At which strain along [100] under uniaxial stress does the uniaxial stress of In2Ag9Au (Cmmm) reach 1.44 GPa, within 0.20 GPa? Calculations with r2SCAN in VASP answer this. For this question the available settings are -1.6, -0.8, +0.8 and +1.6 %. No other values can be computed.

The search starts at -0.8 %, with a result of -1.04 GPa.

It is known that more stretching needs more tensile stress. As the value obtained so far is too low, the search moves to +1.6 %, and the result there is 1.50 GPa.

This is within the tolerance of the target, so the search ends after two runs.